## The mean nearest-neighbour distance as a selection criterion for crystals that contain mercury

This experiment searches 13 crystals that contain mercury for a mean nearest-neighbour distance of 3.3756 Å, allowing 0.0400 Å either way. Each candidate is calculated separately with r2SCAN, using the unnamed code. Known values of the mean atomic mass for the candidates are as follows.

| candidate | structure | mean atomic mass (u) |
|---|---|---|
| InHg | WC type | 157.7 |
| Hg4SeS3 | Cm | 122.2 |
| Mg2Hg3Te5 | I-4m2 | 128.8 |
| LaHg | CsCl type | 169.8 |
| Zn4Hg2Te3Se3 | P3m1 | 106.9 |
| Zn3Hg2SeS4 | R3m | 80.5 |
| Cd3HgO4 | Pm-3m | 75.2 |
| ZnCdHgO3 | C2/m | 71.1 |
| Ta2HgMo | Heusler | 164.6 |
| ZnHgTeS | R3m | 106.4 |
| Cd2Hg2SeS3 | P3m1 | 100.1 |
| AgHgAsTe3 | Cc | 127.7 |
| HgReO3 | cubic perovskite | 87.0 |

A guide for the search comes from earlier results for crystals that contain mercury. Within this group, a higher mean atomic mass mostly goes with a larger mean nearest-neighbour distance.

We start with Zn4Hg2Te3Se3. Its mean nearest-neighbour distance comes out as 2.5520 Å. Because the last result falls short of the target, LaHg is taken next for its higher mean atomic mass of 169.8 u. Its result is 3.3787 Å. The result for LaHg, 3.3787 Å, meets the target, and the search ends there after two runs.